Goal: find among 9 films that contain silicon one with an ionisation energy of 4.72 eV within 0.10 eV. Candidates are calculated one after another using PBEsol in GPAW. Geometry relaxation was done separately, using r2SCAN.

The band gap of each candidate is known from earlier calculations. The table below lists them.

```
candidate      crystal structure              film  band gap (eV)
TiSiO4(010)                 Cmmm             6.3 Å           1.30
Si2GeN4(010)              P2_1/m             7.4 Å           0.97
Si2N2O(010)               Cmc2_1             8.3 Å           3.20
MgSiO3(001)                 C2/c             9.8 Å           3.01
SiC(10-10)                P6_3mc  10.7 Å, H-capped           2.53
LiSi2N3(110)              Cmc2_1             4.6 Å           3.32
HfSiC2(11-20)                R3m             9.8 Å           0.77
Rb2SiF6(110)               Fm-3m            12.2 Å           6.66
Si2Sn(100)                 I-4m2   6.1 Å, H-capped           1.00
```

The search relies on earlier results for films that contain silicon. In these, the ionisation energy is mostly higher where the band gap is larger.

The search starts with HfSiC2(11-20), which gives 3.79 eV.

Too low. So the next pick has a larger band gap. TiSiO4(010), with 1.30 eV, gives 7.69 eV.

Linear estimate from the last two results: band gap of about 0.90 eV. Nearest remaining candidate: Si2GeN4(010), 0.97 eV. Result: 5.65 eV.

Search ended without a match. From the results so far and the search rule, the wanted crystal should have a band gap between 0.77 eV and 0.97 eV. No untried candidate has a band gap in that range. Closest result: HfSiC2(11-20), at 3.79 eV.